# Screening crystals of three elements by formation energy

The task is to pick from 13 crystals of three elements the one whose formation energy is −2.2711 eV/atom, to within 0.1000 eV/atom. Each candidate in turn is calculated with r2SCAN, using VASP 6.6.1.

Earlier calculations give the mean nearest-neighbour distance of each candidate:

| candidate | structure | mean nearest-neighbour distance (Å) |
|---|---|---|
| InAlN2 | C2/m | 2.127 |
| Ni2PbO3 | Cmmm | 2.000 |
| GaInN2 | R3m | 1.997 |
| Cu3Au3Sn2 | P-6m2 | 2.728 |
| NaCu4S4 | P-3m1 | 2.288 |
| LaCe2Ir9 | R3m | 2.755 |
| Zn2SbBr | R-3m | 2.799 |
| SrTaO3 | cubic perovskite | 2.186 |
| CuAg2Sn | Pmm2 | 2.839 |
| TlAgTe | Pnma | 2.997 |
| NbRu2Mo | P4mm | 2.588 |
| TiMnO3 | R-3 | 1.927 |
| SnSiO4 | P2_1/c | 1.818 |

Earlier results for crystals of three elements link the two properties: a larger mean nearest-neighbour distance usually means a higher formation energy. We use this to choose.

First comes Ni2PbO3, with a result of −0.9524 eV/atom. We need to come down, so we choose SnSiO4, whose mean nearest-neighbour distance is smaller, at 1.818 Å. This gives −2.3076 eV/atom. That matches the target of −2.2711 eV/atom. The search ends here.